### Identifying a crystal of suitable band gap among crystals of space group R3

The task is to identify which of 10 crystals of space group R3 reaches a band gap of 2.085 eV within 0.080 eV. Calculations with PBEsol in VASP 6.6.1 treat one candidate at a time.

The table below lists the mean nearest-neighbour distance of every candidate, taken from earlier calculations.

\begin{tabular}{lr}
\hline
candidate & mean nearest-neighbour distance (Å) \\
\hline
SiGeSn2O6 & 1.8737 \\
LaFeSb2O6 & 2.0543 \\
LiHgAs3O6 & 1.8265 \\
AlIn2N3 & 1.9931 \\
Si7Sn & 2.3792 \\
TiMnCr2O6 & 1.9304 \\
FeRuSb2O6 & 2.0250 \\
Li4Ta3NbO12 & 1.9386 \\
Hg3SeS2 & 2.5654 \\
TiVMnFeO6 & 1.9111 \\
\hline
\end{tabular}

Among crystals of space group R3, a larger mean nearest-neighbour distance mostly goes with a smaller value of band gap, according to earlier results. The search makes use of this.

First, TiMnCr2O6 is calculated, giving a band gap of 0.719 eV.

To raise the value, the next candidate is LiHgAs3O6, with a smaller mean nearest-neighbour distance of 1.8265 Å. Its result is 2.057 eV.

With this result the search for a crystal matching 2.085 eV is complete.